The aim here is to find the biaxial strain in the (0001) plane that gives Hf2Se3S (P3m1) a density of 7.423 g/cm³, within 0.020 g/cm³. All runs use rev-vdW-DF2, in VASP 6.6.1. Values can be obtained at -3, -2, -1 and 0 %, but not in between.

The search starts at 0 %. This gives 7.185 g/cm³.

The result so far is too low. Since stretching a crystal usually lowers its density, the next setting is -2 %. It gives 7.416 g/cm³.

The result is close enough to the target. The search took two runs.